Task: search 17 crystals that contain silver for a lattice thermal conductivity at 300 K of 13.9 W/(m K) within 0.8 W/(m K), running PET-OMAD-S in UPET for one candidate at a time. The table below lists the mean atomic mass of each candidate, known in advance.

| candidate | structure | mean atomic mass (u) |
|---|---|---|
| Mg2AlAgSe4 | I-42m | 62.42 |
| GaAgTe2 | I-42d | 108.20 |
| InCd2AgSe4 | I-42m | 95.42 |
| InAgO2 | R-3m | 63.67 |
| YAgO2 | P6_3/mmc | 57.19 |
| TlCd2AgSe4 | I-42m | 106.62 |
| Zn2AlAgSe4 | I-42m | 72.69 |
| AlAgO2 | P6_3/mmc | 41.71 |
| MgAg2SnSe4 | I-42m | 84.33 |
| CdAg2SiSe4 | I-42m | 84.01 |
| AlAgHg2Se4 | I-42m | 106.49 |
| AgGaS2 | I-42d | 60.43 |
| MgAg2SnTe4 | I-42m | 108.64 |
| GaAgO2 | P6_3/mmc | 52.40 |
| MgAg2SnS4 | I-42m | 60.87 |
| CdAg2SnSe4 | I-42m | 95.34 |
| GaCd2AgSe4 | I-42m | 89.79 |

Earlier results for crystals that contain silver show that a higher mean atomic mass mostly goes with a lower lattice thermal conductivity at 300 K. This guides the choice. We start with InCd2AgSe4: 3.1 W/(m K). The result is below the target, so we move to a lower mean atomic mass and take Zn2AlAgSe4, at 72.69 u. Result: 3.8 W/(m K). Too low, so the next pick has a lower mean atomic mass: YAgO2, 57.19 u, giving 13.4 W/(m K). The search ends at YAgO2, which gives 13.4 W/(m K), after three runs.